Target: a mean nearest-neighbour distance of 2.431 Å for PtSeS (P3m1), within 0.002 Å. The setting to vary is the biaxial strain in the (0001) plane. All runs use r2SCAN+rVV10 in VASP. Only -3, -1.5, 0, +1.5 and +3 % can be used. Other settings are not available for runs.

The opening run uses +1.5 %. It yields 2.461 Å. The value so far is too high. It is known that stretching a crystal usually moves its atoms apart. The next setting is therefore 0 %. It gives 2.449 Å.

The change helped but was not enough. A run further on, at -1.5 %, gives 2.437 Å. The last step closed part of the gap. Going further, to -3 %, gives 2.427 Å. No setting meets the target. Its value, 2.431 Å, falls between the results for -3 % and -1.5 %. These two settings are neighbours. Both miss by more than the tolerance. -3 % comes closest, with 2.427 Å. Linear interpolation puts the target at about -2.4 %.